The target is a maximum zone-centre phonon frequency without LO shift of 157 cm⁻¹, with a tolerance of 7 cm⁻¹. There are 12 crystals that contain magnesium to choose from. We calculate them one at a time, with MEAM in LAMMPS 22 Jul 2025.

Before we start, let us look at what is known. Earlier calculations provide the mean nearest-neighbour distance of each candidate. The table lists them.

```
candidate,structure,mean nearest-neighbour distance (Å)
MgAl4,C2/m,2.87
MgAl3,Cmmm,2.94
MgAl2,cubic Laves,2.88
Li7Mg,P-6m2,3.06
LiMg7,P-6m2,3.12
Li2Mg,cubic Laves,2.96
MgAl7,R-3m,2.86
YMg,CsCl type,3.26
Li4Mg,C2/m,2.95
MgAl,R-3m,3.01
LiMg,CsCl type,2.95
LiMg,WC type,3.02
```

For crystals that contain magnesium, a larger mean nearest-neighbour distance mostly goes with a lower maximum zone-centre phonon frequency without LO shift. Earlier results show this. It helps us pick the next candidate.

First we calculate Li4Mg. The result is 485 cm⁻¹.

This result is too high. So we pick a crystal with a larger mean nearest-neighbour distance. We choose YMg, whose mean nearest-neighbour distance is 3.26 Å. It gives 159 cm⁻¹.

Here we have found the crystal we were looking for. No more candidates need checking.